A crystal with a maximum lasting d-shell moment of 1.677 μB, within 0.100 μB, is sought among 14 crystals of three elements. One candidate at a time is calculated with PBEsol+DMFT in w2dynamics. The geometries used here come from an earlier relaxation with r2SCAN. DMFT describes the paramagnet at 600 K. The maximum instantaneous d-shell moment of each candidate is known from earlier calculations. The values are listed below.

| candidate | structure | max. instantaneous moment of a d shell (μB) |
|---|---|---|
| AlNi2Cu | P4/mmm | 0.961 |
| AgPd2Sn | P4/mmm | 0.644 |
| ZrNiGe | P6_3mc | 1.017 |
| LiNbO3 | R3c | 1.359 |
| ZrAl2Ru | F-43m | 1.478 |
| ZrTiSi | P-62m | 1.630 |
| TiAl2Pt | P4/mmm | 1.630 |
| BaNiS3 | P6_3/mmc | 1.103 |
| ZrTiSi4 | Amm2 | 1.626 |
| TiGa5Fe2 | I4/mmm | 2.266 |
| CaTiO3 | R-3 | 1.164 |
| Cr5AlSi4 | P4/mmm | 2.707 |
| MgFeO2 | P4/mmm | 3.858 |
| Fe2Co3Ge | P-3m1 | 2.765 |

Among crystals of three elements, a larger maximum instantaneous d-shell moment mostly goes with a larger maximum lasting d-shell moment. This is known from earlier results. We use it to choose the next candidate.

For ZrTiSi, the first candidate, the maximum lasting d-shell moment is 0.126 μB.

The result is below the target. A larger maximum instantaneous d-shell moment is chosen next: Fe2Co3Ge, with 2.765 μB, which gives 2.556 μB.

Drawing a straight line through the last two results gives a maximum instantaneous d-shell moment near 2.354 μB. TiGa5Fe2, with a maximum instantaneous d-shell moment of 2.266 μB, is the nearest candidate left and yields 1.737 μB.

This crystal is the one that was sought. Its value matches the target of 1.677 μB within the tolerance.